Solution: choosing the pressure that gives NiAu3 (Cu3Au type) its wanted lattice parameter a

Sought is the pressure that brings the lattice parameter a of NiAu3 (Cu3Au type) to 3.9546 Å, to within 0.0030 Å, as calculated with PBE in VASP. The setting must be one of 0, 2, 4, 6 and 8 GPa, as no other runs are possible.

A first calculation at 0 GPa yields 4.0184 Å. So far the result is too high, and pressure usually shortens the lattice parameters. This points to 4 GPa as the next setting. It gives 3.9852 Å. Next comes 8 GPa, the available setting nearest to 7.7 GPa, where a straight line through the last two runs reaches the target. It gives 3.9563 Å. This is within the tolerance, so the search ends here.